**Setting the density of LuMn4Al8 (I4/mmm) through the pressure**

Runs with PBEsol in VASP are to find the pressure at which the density of LuMn4Al8 (I4/mmm) is 5.68 g/cm³, within 0.01 g/cm³. The settings are limited to 0, 2, 4 and 8 GPa.

At 2 GPa the result is 5.61 g/cm³. So far the value is too low. It is known that pressure raises the density, so the next run uses 8 GPa and gives 5.82 g/cm³. By a linear estimate the target lies at about 4.0 GPa. Next run at 4 GPa, the nearest setting: 5.68 g/cm³. This lies within tolerance. No further runs are needed.

The runs are collected in the table below, earliest first.

```
pressure (GPa)  density (g/cm³)
2                          5.61
8                          5.82
4                          5.68
```